The search determines the biaxial strain in the (100) plane at which the in-plane stress of ZrHf2TiN4 (C2/m) reaches −12.7 GPa to within 1.0 GPa, using PET-MAD-S 1.6 calculations in UPET. Values exist only at -3, -1.5, +1.5 and +3 %, with no intermediate settings.

Run one, at −1.5 %, gives −5.8 GPa.

The value so far is too high. Since more stretching needs more tensile stress, the next run uses −3 %, which gives −12.1 GPa. The result matches the target of −12.7 GPa within the tolerance, so the search ends after two runs.